At what pressure does the lattice parameter a of Pd (fcc) reach 3.861 Å, within 0.002 Å? Calculations with PBEsol in Quantum ESPRESSO answer this. The choice of setting is limited to 0, 1.5, 3 and 6 GPa.

A first calculation at 0 GPa gives 3.880 Å.

Current value: too high. Because pressure usually shortens the lattice parameters, we move to 3 GPa. Result: 3.862 Å. Close enough to the target of 3.861 Å. The search ends after two runs.